The question is simple: for which pressure does the density of Rb2S (antifluorite) come to 2.8 g/cm³, within a margin of 0.1 g/cm³? Calculations with revPBE+D3(BJ) in CP2K supply the answer. The choice is limited, as the calculations can be carried out only at 0, 2, 4, 6 and 8 GPa.

At 6 GPa, the starting point, the result is 3.6 g/cm³. So far the value is too high. Since pressure raises the density, the next setting to try is 2 GPa, which gives 3.1 g/cm³.

A linear estimate from the last two runs points to roughly -0.4 GPa, so the next run is at 0 GPa, the nearest available, giving 2.8 g/cm³. The result is within the tolerance, so the search finishes after three runs.